Finding the biaxial strain in the (0001) plane that gives Ge2As2Te5 (P-3m1) the wanted minimum direct gap

We look for the biaxial strain in the (0001) plane that gives Ge2As2Te5 (P-3m1) a minimum direct gap of 0.34 eV, within 0.01 eV. Each run is an rVV10 calculation in the unnamed code. Only the settings -1.2, 0, +1.2 and +2.4 % can be used for the runs.

First we calculate at 0 %. This gives 0.41 eV. The value is too high. We do not yet know the direction. A second run at +1.2 % gives 0.38 eV.

A straight line through the last two points crosses the target near +2.8 %. The closest setting we can run is +2.4 %. It gives 0.34 eV. This is close enough to 0.34 eV. We stop after three runs.